Finding the biaxial strain in the (100) plane that gives HfNbPb2O6 (P4/mmm) the wanted mean nearest-neighbour distance

We look for the biaxial strain in the (100) plane that brings the mean nearest-neighbour distance of HfNbPb2O6 (P4/mmm) to 2.2265 Å, to within 0.0006 Å, calculating with CHGNet 0.3.0 in the chgnet package. The settings available for the runs were 0, +0.75, +1.5 and +2.25 %, and no others.

Starting with 0 %, we get 2.2201 Å. The value so far is too low. Since stretching a crystal usually moves its atoms apart, the next setting should lie on the side that corrects this, so we try +1.5 %, which gives 2.2279 Å.

Between 0 % and +1.5 % the result crosses the target. At +0.75 %, in that range, we get 2.2250 Å. Neither +0.75 % nor +1.5 % brings the result within the tolerance, although the target of 2.2265 Å lies between the two, and no setting sits between them. The best we can do is +1.5 %, which gives 2.2279 Å. Drawing a straight line between the two results, the target would be reached at about +1.14 %.